At which biaxial strain in its plane does the electron affinity of NbSn2BiO6 (single layer) reach 2.907 eV, within 0.008 eV? We answer this with PBEsol calculations in GPAW. The settings available for the runs are 0, +0.8, +1.6 and +3.2 %, and no others.

At 0 %, the first result is 2.848 eV. The value from the first run, made at the extreme setting, is too low. With only one direction left, we take +0.8 % next. The result is 2.876 eV. Following a straight line through the two latest results, the target should lie near +1.69 %. The run at +1.6 %, the nearest setting, gives 2.911 eV. This is within the tolerance, so the search ends here.